Adjusting biaxial strain in the (001) plane to bring MgZn3O4 (Cc) to a target mean nearest-neighbour distance

Aim of these runs: find the biaxial strain in the (001) plane at which the mean nearest-neighbour distance of MgZn3O4 (Cc) comes to 1.964 Å within 0.001 Å. Method: PBEsol, program: VASP 6.6.1. I can only run the calculations at -3, -2, -1 and 0 %.

I start at -3 %, which gives 1.954 Å. Stretching a crystal usually moves its atoms apart. With the current value too low, that points me to -1 %, and the run there gives 1.964 Å. This is close enough to 1.964 Å, and the search ends.